Search over biaxial strain in the (001) plane for the wanted maximum atomic spin moment of MnFe2Ni5 (C222)

This part of the work searches over biaxial strain in the (001) plane for MnFe2Ni5 (C222) until its maximum atomic spin moment matches 2.943 μB to within 0.010 μB, using PBEsol calculations in the unnamed code. For now, the set of settings we can run is limited to 0, +1, +2 and +3 %.

First up is the run at 0 %, which gives 2.797 μB.

A value that is too low from the very end of the range narrows things down to one side. Our next run therefore used +1 %, and it returned 2.874 μB.

Following a straight line through the last two runs, the target should be near +1.9 %. At +2 %, the nearest setting available, we get 2.938 μB.

This meets the target of 2.943 μB within the tolerance, and the search is finished.